For Mg2TeS (P4/mmm), the pressure is varied until the calculated density equals 4.086 g/cm³ within 0.020 g/cm³. All runs use MACE-MPA-0 in MACE. Only the following settings can be evaluated: 0, 2, 4 and 8 GPa.

The starting point is 2 GPa. The result there is 3.981 g/cm³.

With the result too low, the next setting is chosen on the side indicated by physics: pressure raises the density. The run at 8 GPa returns 4.307 g/cm³.

Drawing a straight line through the two most recent results gives an estimate of about 3.9 GPa. At 4 GPa, the nearest setting available, the value is 4.099 g/cm³.

This meets the tolerance, and the search is complete after three runs.